# Mean nearest-neighbour distance of SnSiO4 (Cmmm) as a function of biaxial strain in the (100) plane

Goal: find the biaxial strain in the (100) plane at which the mean nearest-neighbour distance of SnSiO4 (Cmmm) equals 1.8369 Å to within 0.0006 Å. Method: CHGNet 0.3.0+D3(BJ) calculations in the chgnet package. Only the following settings can be used in a run: -1.6, -0.8, 0, +0.8 and +1.6 %.

At 0 %, the first run gives 1.8399 Å. The next run uses −1.6 % and gives 1.8332 Å. This choice follows from two facts: the value so far is too high, and stretching a crystal usually moves its atoms apart. The linear estimate from the last two runs is about −0.72 %. At −0.8 %, the nearest available setting, the result is 1.8369 Å. This lies within the tolerance around the target, and the search is complete after three runs.